Candidates: 9 crystals of space group C2/m that contain nitrogen. Wanted: a band gap of 2.2 eV, allowing 0.1 eV. Each is calculated in turn with mBJ in VASP 6.6.1. Geometries: taken from a prior relaxation with PBEsol. Before starting, the mean atomic mass of each crystal is available, as follows.

```
candidate  mean atomic mass (u)
ScAl5N6                   21.99
ScInN2                    46.95
ScAlN2                    24.99
Al5InN6                   27.81
ScGaN2                    35.67
MgCd2C3N6                 30.77
ScAl6GaN8                 24.29
AlIn4N5                   55.63
YSc2N3                    36.81
```

Within crystals of space group C2/m that contain nitrogen, earlier results suggest that a higher mean atomic mass mostly means a smaller band gap. Candidates picked with that in mind.

The first crystal calculated is ScAl5N6, giving 3.7 eV.

The value is too high, so the next pick has a higher mean atomic mass. ScGaN2, with 35.67 u, gives 2.2 eV.

This crystal meets the target of 2.2 eV. Search ended after two runs.